This entry searches 13 crystals of space group I-42m for a transverse speed of sound of 1.739 km/s, within 0.070 km/s. Each candidate is calculated in turn with MACE-MPA-0 in MACE. Below is the mean nearest-neighbour distance for every candidate. These values were calculated earlier.

```
candidate   mean nearest-neighbour distance (Å)
BeCdSn2As4                                 2.42
BaLi2GeSe4                                 2.57
Zn2AgBO4                                   1.74
ZnBeSn2As4                                 2.40
Ba6AlGaO10                                 2.24
Ca2AlAgTe4                                 2.80
Zr2GeSnO8                                  1.97
GaCd2AgSe4                                 2.55
In2CdGeP4                                  2.45
Be3CdO4                                    1.75
Ba6SiGeO10                                 2.17
Zn2AlAgTe4                                 2.69
Cs3NbO8                                    1.93
```

Among crystals of space group I-42m, those with a larger mean nearest-neighbour distance mostly have a lower transverse speed of sound. The search uses this as a guide.

BeCdSn2As4 is calculated first. It gives 2.037 km/s. Too high. BaLi2GeSe4 is chosen next for its larger mean nearest-neighbour distance of 2.57 Å. The result is 1.976 km/s. Above the target. The search turns to Zn2AlAgTe4, whose mean nearest-neighbour distance is 2.69 Å, a larger value. Its result is 1.801 km/s. This crystal is the match. The search took three runs.